So here's the problem: of 12 crystals that contain titanium, which one has an effective electron mass of 2.450 mₑ, to within 0.080 mₑ? We'll compute the effective electron mass one candidate at a time, with PBEsol in VASP. Earlier calculations give us the band gap for each candidate. They are collected here:

```
candidate              band gap (eV)
TiOsTe (half-Heusler)          0.596
TiSiCO6 (P2)                   3.748
SrMgHfTiO6 (Pmmm)              2.099
Li8TiSnO8 (Amm2)               3.399
BaMgHfTiO6 (F-43m)             1.519
Ti3GeO8 (R3m)                  3.514
HfTiS4 (I4_1/amd)              1.098
Zr2TiPb3O9 (Cmmm)              2.490
Ti2Si3SnO12 (P1)               3.652
Zr2TiSnO8 (Pmma)               1.908
TiPbBi2O6 (R3)                 2.020
Ti3WPb3O12 (R3)                3.345
```

We can lean on what is known for crystals that contain titanium. There, those with a larger band gap have mostly shown a larger effective electron mass, and this guides the choice. For the first run we take Ti2Si3SnO12 and get 1.311 mₑ. The value is below the target, so we move to TiSiCO6, with its larger band gap of 3.748 eV. It gives 2.460 mₑ. That is within the tolerance, so this crystal is the one we were looking for, found after two runs.